## Looking for a target minimum direct gap among crystals of space group P2_1/m

Take 10 crystals of space group P2_1/m. We're looking for a minimum direct gap of 5.27 eV, to within 0.20 eV. We compute one candidate at a time, with PBE in VASP 6.6.1. The table below shows the volume per atom for each candidate. We have these from earlier calculations.

| candidate | volume per atom (Å³) |
|---|---|
| TlGeI3 | 42.2 |
| HfTiS4 | 19.0 |
| ZrTiSe4 | 22.4 |
| LaScO3 | 16.2 |
| Hf2GeN4 | 14.9 |
| CsAsH2O4 | 16.8 |
| Sn2PbTe2Se | 31.9 |
| Na2ScPCO7 | 13.8 |
| Y2Si2O7 | 13.2 |
| LaYO3 | 15.2 |

Earlier results for crystals of space group P2_1/m show a pattern. Those with a larger volume per atom mostly have a smaller minimum direct gap. We use that to pick the next candidate.

The first run is TlGeI3, and it gives 2.08 eV.

Too low. So next we want a smaller volume per atom. That's ZrTiSe4, at 22.4 Å³. It gives 0.34 eV.

The result for ZrTiSe4 moved away from the target. That goes against the rule of thumb. So the volume per atom isn't all that counts. We keep going. Since the last result is too low, Y2Si2O7 is chosen next for its smaller volume per atom of 13.2 Å³. The calculation gives 5.32 eV.

Good. This is the crystal we wanted.